# A search over pressure for a chosen volume per atom of KAlTeS (Pmm2)

Calculations with r2SCAN in VASP 6.6.1 were used to determine at which pressure the volume per atom of KAlTeS (Pmm2) came to 32.06 Å³, within 0.20 Å³. Only the settings 0, 1.5, 3 and 4.5 GPa were available for the runs.

A first run was made at 4.5 GPa and gave 28.83 Å³.

The value so far was too low. Since pressure lowers the volume per atom, the next run used 1.5 GPa, which gave 30.85 Å³.

Drawing a straight line through the last two results placed the target near -0.3 GPa. The closest setting available was 0 GPa, and it gave 32.16 Å³.

Since this fell within the tolerance, the search stopped after three runs.